The question here is at which strain along [100] under uniaxial stress the mean nearest-neighbour distance of Mg5ZnO6 (C2/m) comes within 0.01 Å of 2.02 Å. I answered it with LDA calculations in SIESTA. My runs can be set up at -3.6, -2.4, -1.2 and 0 % and nowhere else.

A first calculation at 0 % gives 2.09 Å. So far the value is too high. Since stretching a crystal usually moves its atoms apart, I moved to -2.4 %, which gives 2.04 Å.

Taking the last two runs and joining them by a straight line gives about -3.4 % for the target. Running -3.6 %, the closest available, gives 2.02 Å. That result lies close enough to the target of 2.02 Å, and the search stops after three runs.